We search 12 crystals that contain phosphorus for a shear modulus of 41.10 GPa, within 4.00 GPa, calculating one candidate after another with PET-MAD-S 1.6 in UPET. Earlier calculations provide the volume per atom for every candidate, listed in the following table.

```
candidate     structure  volume per atom (Å³)
Rb3KZnP2            R3m                 37.23
AlIn2AsP2         P-3m1                 19.80
Hg4PTe2Br          Pmm2                 33.29
Al2Ga4SbP5           Pm                 21.66
SnP               P-3m1                 25.49
Al3Ga4P7            R3m                 20.35
Al2GaBi2P          Imm2                 27.81
Nb4P4SeS3            C2                 16.57
AlIn5SbAs3P2         Cm                 27.40
RbMgInP2          P-4m2                 30.72
B4SbAsP2             Cm                 13.65
B4PN3              P3m1                  7.13
```

For crystals that contain phosphorus, earlier results point to a pattern: when the volume per atom is larger, the shear modulus is mostly lower. We choose candidates with that in mind.

The first candidate is Rb3KZnP2, and its shear modulus comes out as 6.82 GPa. Too low. We move to a smaller volume per atom and take Hg4PTe2Br, with 33.29 Å³, which gives 9.18 GPa. That is too low, so the next pick has a smaller volume per atom: Al2GaBi2P, at 27.81 Å³. It gives 29.24 GPa. Fit a straight line to the last two results and the target falls at a volume per atom of roughly 24.57 Å³. We take SnP, with 25.49 Å³, and get 17.37 GPa. SnP broke the pattern and moved away from the target. Volume per atom is only a guide, and we continue the search. Since that is too low, we choose Al3Ga4P7, with a smaller volume per atom of 20.35 Å³, and obtain 48.16 GPa. From the last two results, a straight line gives a volume per atom of about 21.53 Å³. Closest among the rest is Al2Ga4SbP5 at 21.66 Å³, which gives 42.95 GPa. So this crystal is the one we were looking for.